The question was at which biaxial strain in the (0001) plane the strain normal to the plane of MoTeSe (P6_3mc) would be −0.20 %, with a tolerance of 0.04 %. It was answered by runs with PBE+D3(BJ) in GPAW. Calculations could be carried out only at -1, -0.5, +0.5 and +1 %.

The first run, at +1 %, gave −0.43 %. It was known that a crystal that is stretched in a plane usually gets thinner across it. As the value was too low, −0.5 % was chosen next, and it gave 0.22 %.

A linear estimate from the last two runs gave about +0.47 %, and the calculation was therefore made at +0.5 %, the nearest setting, yielding −0.22 %. This was within the tolerance, and the search ended.

All runs were recorded in the table below, in the order in which they were carried out.

| strain (%) | normal strain (%) |
|---|---|
| 1 | −0.43 |
| −0.5 | 0.22 |
| 0.5 | −0.22 |